Which of 8 tin-doped crystals that contain phosphorus has a change in volume per atom of 1.23 %, within 0.05 %, is determined with SevenNet-l3i5+D3(BJ) in SevenNet, the change in volume per atom being calculated for one candidate at a time. Earlier calculations give the following values of the distance to the site's neighbours for the candidates.

```
candidate   crystal structure                      defect  mean distance to neighbours (Å)
Al5As4P                 I-4m2  Sn-doped, cell of 50 atoms                             2.63
AlIn2SbP2                P3m1  Sn-doped, cell of 36 atoms                             2.56
Al3Ga2InP6                 Cm  Sn-doped, cell of 36 atoms                             2.51
Al4AsP3                  Amm2  Sn-doped, cell of 48 atoms                             2.61
Pd3P2S8                 P-3m1  Sn-doped, cell of 26 atoms                             2.40
Mg2PN3                 Cmc2_1  Sn-doped, cell of 72 atoms                             2.00
CaP                     P-62m  Sn-doped, cell of 36 atoms                             2.45
Ga2AsP                    R3m  Sn-doped, cell of 28 atoms                             2.58
```

It is known from earlier results for tin-doped crystals that contain phosphorus that the change in volume per atom is mostly smaller when the distance to the site's neighbours is larger. The search is directed accordingly. A change in volume per atom of 1.65 % is obtained for the first candidate, Sn-doped Al4AsP3. Too high a value is obtained, so the search moves to a larger distance to the site's neighbours. For Sn-doped Al5As4P, with 2.63 Å, the result is 1.20 %. This crystal is therefore the one sought, and the search is ended.